In this example, the strain along [100] under uniaxial stress is sought at which the mean nearest-neighbour distance of BaTiO3 (P4mm) reaches 2.0930 Å, within 0.0004 Å. The question is answered by calculations with r2SCAN in VASP. Calculations can be run only at the following settings: -1, -0.5, 0, +0.5 and +1 %.

First, the calculation is run at +0.5 %, giving 2.0971 Å. So far the result is too high. It is known that stretching a crystal usually moves its atoms apart. Accordingly, -0.5 % is tried next, and 2.0930 Å is obtained. The required accuracy has been reached, and the search is finished with two runs.